The biaxial strain in the (001) plane required for a target volume per atom of SiGeSn2O8 (Pm)

The task is to find the biaxial strain in the (001) plane at which SiGeSn2O8 (Pm) has a volume per atom of 10.79 Å³, within 0.01 Å³, using PBE in VASP 6.6.1. Calculations are available only at the following settings: 0, +0.5, +1 and +1.5 %.

Starting at 0 %, the value comes out as 10.69 Å³. It is known that stretching a crystal usually gives it more volume. As the value is too low, the search moves to +1 % and obtains 10.79 Å³. The result meets the target of 10.79 Å³ within the tolerance, so no further run is needed. The search took two runs.